Which of 10 crystals that contain lithium has a mean nearest-neighbour distance of 2.52 Å, within 0.03 Å? We calculate the mean nearest-neighbour distance with PET-OMAD-S in UPET, one candidate at a time. The mean atomic mass is known for all candidates. The table collects it.

\begin{tabular}{lrr}
\hline
candidate & structure & mean atomic mass (u) \\
\hline
LiCoO2 & R-3m & 24.5 \\
LiPt3 & Cu3Au type & 148.0 \\
Li2Cu & R3m & 25.8 \\
Li2S & Pn-3m & 15.3 \\
LiCu2Ge & Heusler & 51.7 \\
Li2TaVO6 & R3 & 34.2 \\
Li4Sc2TaNbS8 & C2/m & 40.5 \\
LiInSe2 & I4/mcm & 69.9 \\
LiPd7 & Fm-3m & 94.0 \\
Li9Al4 & P-1 & 13.1 \\
\hline
\end{tabular}

Earlier results on crystals that contain lithium point to a trend: where the mean atomic mass is higher, the mean nearest-neighbour distance is mostly larger. This trend guides the choice.

Our first choice, LiPt3, yields 2.70 Å. That is too high, so we turn to a crystal with a lower mean atomic mass: LiPd7, with 94.0 u. It gives 2.72 Å. Against the rule of thumb, LiPd7 leaves us further from the target, which shows the limits of the mean atomic mass as a guide. Since the value lies above the target, we move to a lower mean atomic mass and take LiInSe2, at 69.9 u. It yields 2.75 Å. Contrary to the rule of thumb, LiInSe2 takes us further from the target. Clearly, the mean atomic mass is not all that counts. Since the value lies above the target, we move to a lower mean atomic mass and take Li4Sc2TaNbS8, at 40.5 u. It yields 2.51 Å. So this is the crystal we want. The search takes four runs in total.